Here is our question. At which thickness of a film with (10-10) faces does the band gap of InP (wurtzite) reach 1.351 eV, within 0.040 eV? We answer it with RPBE+D3 calculations in VASP. Before these calculations, the structures were relaxed. The method used for that step was LDA. Keep in mind that only a few settings are available. They are 3.6, 7.1, 10.7 and 14.2 Å.

At 14.2 Å, the first calculation yields 1.155 eV.

A result that is too low at the outermost setting leaves only one direction open. The subsequent run therefore used 7.1 Å, for which the value was 1.342 eV. That is what we wanted. The target of 1.351 eV is reached within the tolerance, and the search ends after two runs.